# Finding the pressure for a target lattice parameter a in CsI (CsCl type)

This run series determines the pressure at which the lattice parameter a of CsI (CsCl type) reaches 4.367 Å, within 0.020 Å. Each run is an r2SCAN calculation in VASP 6.6.1. Only the settings 0, 1.5, 3 and 4.5 GPa are available for runs.

The starting setting is 0 GPa. The calculated value there is 4.614 Å. The current value is too high. It is known that pressure usually shortens the lattice parameters. The search therefore moves to 1.5 GPa, which gives 4.469 Å. The linear estimate through the two latest points is 2.6 GPa. Rounded to an available setting, this is 3 GPa. The calculation there gives 4.372 Å. The result matches the target of 4.367 Å within the tolerance. No further runs are needed.